## Finding the thickness of a film with (0001) faces that gives NbSi2 (P6_422) a chosen density of states near the Fermi level

The thickness of a film with (0001) faces is varied until the density of states near the Fermi level of NbSi2 (P6_422) comes to 0.81 states/eV per atom, within 0.01 states/eV per atom. The runs use PBE in GPAW 26.7.0. The search is limited to the settings 6.6, 8.8, 11 and 13.2 Å, since runs are possible there and nowhere else.

The search starts at 13.2 Å. The result is 0.69 states/eV per atom.

The result of the first run, taken at an end of the available settings, is too low. This leaves the settings on one side only. With 8.8 Å, the calculation gives 0.81 states/eV per atom. This is within the tolerance, and the search ends after two runs.